Tuning the volume per atom of GaN (zinc blende) by varying the share of Ga replaced by In

This section finds the share of Ga replaced by In that gives GaN (zinc blende) a volume per atom of 12.7 Å³, within 0.2 Å³. All runs used PBE as implemented in VASP. Only 0, 25, 50, 75 and 100 % are available as settings for the runs.

We started at 0 %. This gives 11.8 Å³. An extreme setting was tried first. It gave a value that was too low, which left settings on one side only. The second run, with 50 %, gave 13.8 Å³. From a straight line through the last two results, the target lies at about 22 %. At 25 %, the closest setting, the value is 12.8 Å³. This lies within the tolerance, which ends the search after three runs.